I used PBEsol in VASP to find which of 13 films that contain sulfur reaches an ionisation energy of 6.165 eV. The tolerance was 0.070 eV, and each run covered one candidate.

The mean nearest-neighbour distance of every candidate is already known from earlier calculations. I have listed them below.

| candidate | crystal structure | film | mean nearest-neighbour distance (Å) |
|---|---|---|---|
| Sn2SeS(100) | Pmn2_1 | 4.1 Å | 2.664 |
| Na3PTeS3(001) | – | 14 Å, Te at the surface | 2.396 |
| MgHg4S5(100) | I-4m2 | 6.2 Å | 2.470 |
| ZnCd3Se2S2(11-20) | R3m | 4.1 Å | 2.421 |
| Cd4TeSeS2(010) | Cm | 6.4 Å | 2.538 |
| AlAgS2(110) | I-42d | 4.0 Å | 2.264 |
| MgCdSeS(11-20) | P3m1 | 6.3 Å | 2.454 |
| SnS(110) | Pnma | 7.5 Å | 2.602 |
| MgZnCd2S4(010) | Cm | 6.0 Å | 2.365 |
| Rb3Tl2AuS3(100) | – | 10 Å, Tl at the surface | 2.834 |
| SrS(001) | rock salt | 17.9 Å | 2.965 |
| Pb4Te3S(100) | C2/m | 21.8 Å | 2.984 |
| K2S(111) | antifluorite | 8.5 Å | 3.175 |

Earlier results tell us something about films that contain sulfur. When the mean nearest-neighbour distance is larger, the ionisation energy is mostly lower. I relied on that.

The search began with SrS(001). That gives 4.575 eV.

The result is below the target. I moved to a crystal with a smaller mean nearest-neighbour distance, MgCdSeS(11-20) with 2.454 Å. It comes out at 6.154 eV.

So this is the crystal that meets 6.165 eV.